Among 10 crystals that contain titanium, the aim was to find one with a volume per atom of 13.9 Å³ within 0.2 Å³. The volume per atom was calculated for one candidate at a time with PET-MAD-S 1.6 in UPET 0.3.1.

The following table gives the mean atomic mass of each candidate, which was available beforehand.

```
candidate	structure	mean atomic mass (u)
TiSi2	Fddd	34.68
HfTiSiGe	Pm	81.77
Ti2N	R-3m	36.58
SrTiO3	P4mm	36.70
TiAl	C2/m	37.42
HfTi2VSi8	C222	45.82
Ti3GeC2	P6_3/mmc	40.04
TiTaSi2	Pmmm	71.25
Ti3W2Si3	P6_3/mcm	74.44
ZrTiN2	Cmmm	41.78
```

Earlier results for crystals that contain titanium had shown a tendency for those with a higher mean atomic mass to have a larger volume per atom as well, and the search made use of this.

1. The initial candidate, ZrTiN2, gave a volume per atom of 10.9 Å³.
2. The value was below the target. A crystal with a higher mean atomic mass, TiTaSi2 at 71.25 u, was calculated next and yielded 15.0 Å³.
3. As the last result was too high, the search moved to a lower mean atomic mass and took HfTi2VSi8 (45.82 u), giving 14.0 Å³.

This value agreed with the target of 13.9 Å³ within the tolerance, and the crystal was taken as the one sought.